Here the candidates are 13 crystals that contain aluminium, and the target is a Young's modulus of 147.89 GPa within 9.00 GPa. We compute it with SevenNet-l3i5 in SevenNet 0.13.0 for one crystal at a time.

Earlier calculations give the formation energy of each candidate, as listed in the table below.

| candidate | formation energy (eV/atom) |
|---|---|
| AlPd7 (I4/mmm) | -0.335 |
| AlGa2In2Sb5 (Imm2) | -0.134 |
| Al4P3N (P-43m) | -0.674 |
| GaAlN2 (P3m1) | -0.978 |
| La2LuAlO6 (R-3) | -3.391 |
| Sr4Li4AlSn3 (P3m1) | -0.432 |
| Sc4AlGaN6 (C2/m) | -1.477 |
| AlGa2InSb2As2 (Cm) | -0.237 |
| ScAlO3 (Cm) | -3.137 |
| Al8SbAs3P4 (R3m) | -0.499 |
| Sc2AlN3 (P-3m1) | -1.651 |
| SrZrAl2O6 (P4/mmm) | -2.900 |
| Al2Ga2PN3 (Pm) | -0.633 |

Among crystals that contain aluminium, a higher formation energy has so far mostly gone with a lower Young's modulus. This guides the choice of the next candidate.

The first calculation, for Al8SbAs3P4, gives 84.23 GPa. The result is below target, so Sc4AlGaN6, with a lower formation energy of -1.477 eV/atom, is next. It gives 241.15 GPa. Drawing a straight line through the last two results, we expect the target at a formation energy of roughly -0.896 eV/atom. We take GaAlN2 (-0.978 eV/atom) and obtain 260.48 GPa. This is a step in the wrong direction: GaAlN2 moved away from the target even though the formation energy suggested otherwise. We carry on. As the result was too high, Al2Ga2PN3 followed, with a higher formation energy of -0.633 eV/atom. It gave 150.96 GPa. This crystal matches the target of 147.89 GPa, and the search ends after four runs.